## Locating a target effective electron mass among crystals of space group Cm

A crystal with an effective electron mass of 0.28 mₑ, within 0.01 mₑ, was searched for among 13 crystals of space group Cm. To this end, the effective electron mass was computed with VASP, using r2SCAN+rVV10, for one candidate at a time. All calculations were performed on geometries previously relaxed with PBE+D3(BJ).

Below, the minimum direct gap known from earlier calculations is tabulated for each of the candidates.

```
candidate	minimum direct gap (eV)
MgSn5O6	1.4
BeSnS2	2.5
In3TeSeS	0.7
Bi2I3Br3	2.6
Y2Bi2Te3Se3	1.1
SiGe2P3	0.5
In4TeSeS2	0.9
In6Se5S	0.8
Al2InBN4	2.0
ZnSn5O6	1.4
Al2BAsN4	2.1
ZnSnS2	1.7
CdSn5O6	1.5
```

For crystals of space group Cm, earlier results indicate that the effective electron mass is mostly larger when the minimum direct gap is larger. This relation was applied in selecting the candidates. The search was started with Al2InBN4, giving 0.33 mₑ. This result is too high, so a crystal with a smaller minimum direct gap was chosen next: ZnSnS2, whose minimum direct gap is 1.7 eV. It gave 0.27 mₑ. This crystal matches the target of 0.28 mₑ within the tolerance and was accordingly taken as the result of the search.